Setting the thickness of a film with (100) faces to obtain a target electron affinity for Al2O3 (C2/m)

In this exercise we ask at which thickness of a film with (100) faces the electron affinity of Al2O3 (C2/m) reaches 1.93 eV, within 0.01 eV. We answer the question with r2SCAN calculations in VASP 6.6.1. Only 5.7, 11.5, 17.2 and 22.9 Å are available as settings for the runs, and any answer must be chosen from among them.

We begin with a run at 5.7 Å, which gives 2.13 eV. Since the first run already sat at an end of the range and came out too high, the search can only move the other way. 11.5 Å gives 1.94 eV. That is close enough to the target of 1.93 eV, and the search stops after two runs.